## Which of the crystals of four elements reaches a given maximum zone-centre phonon frequency without LO shift

Among 10 crystals of four elements, the search looks for one with a maximum zone-centre phonon frequency without LO shift of 270.79 cm⁻¹ (within 20.00 cm⁻¹). Each candidate is calculated separately with MACE-MPA-0+D3(BJ) in MACE.

Earlier calculations give the bulk modulus for every candidate, as shown in the following table.

| candidate | structure | bulk modulus (GPa) |
|---|---|---|
| Zr2HfSnO8 | C222 | 158.96 |
| Ba2SrTi3O9 | P-3m1 | 180.51 |
| In6Te2Se3S | Cm | 22.77 |
| Al2Ga2Sb3P | Pm | 62.65 |
| Al2GaB2As5 | Imm2 | 90.57 |
| Mg2ZnCdO4 | P3m1 | 115.30 |
| MgZnCd2Se4 | Cm | 49.06 |
| ZnCdPbO4 | Pmma | 121.81 |
| BaCaSb4O12 | P-31m | 97.18 |
| GaInCu2O4 | P2/m | 134.55 |

Within crystals of four elements, previous results show a link between the two properties: a higher bulk modulus mostly means a higher maximum zone-centre phonon frequency without LO shift. The next candidate is chosen with this in mind.

First, Al2Ga2Sb3P is calculated. Its maximum zone-centre phonon frequency without LO shift is 407.84 cm⁻¹.

To bring the result down, the search picks a crystal with a lower bulk modulus: In6Te2Se3S (22.77 GPa). It gives 262.84 cm⁻¹.

The target is met by In6Te2Se3S, with a result of 262.84 cm⁻¹. This took two runs.